I wanted to find out which of 10 crystals of three elements had a band gap of 2.891 eV, within 0.050 eV. The candidates were calculated one at a time with PBE0 in VASP 6.6.1. The crystal structures used here had been relaxed beforehand with rVV10.

For all candidates, the mean atomic mass was already available, as shown in the table.

| candidate | mean atomic mass (u) |
|---|---|
| GeSiC2 (P-6m2) | 31.18 |
| MgSn3O4 (Amm2) | 55.55 |
| MgGe3O4 (Amm2) | 38.27 |
| WMoTe4 (P-6m2) | 131.70 |
| Cr3WO12 (Pm) | 33.24 |
| Sc2Ge2Te5 (P-3m1) | 97.02 |
| GeSnC2 (P-6m2) | 53.84 |
| WMoSe4 (P-6m2) | 99.28 |
| GeSnTe3 (P2_1/c) | 114.83 |
| Sc2Ge2Se5 (P-3m1) | 70.00 |

Since earlier results for crystals of three elements mostly paired a higher mean atomic mass with a smaller band gap, this was used to decide which candidate to try.

First, GeSnTe3 was calculated, giving a band gap of 1.319 eV.

Since the result was below the target, I moved to a lower mean atomic mass and took Cr3WO12 (33.24 u). This gave 2.897 eV.

This matched the target of 2.891 eV, and the search was stopped.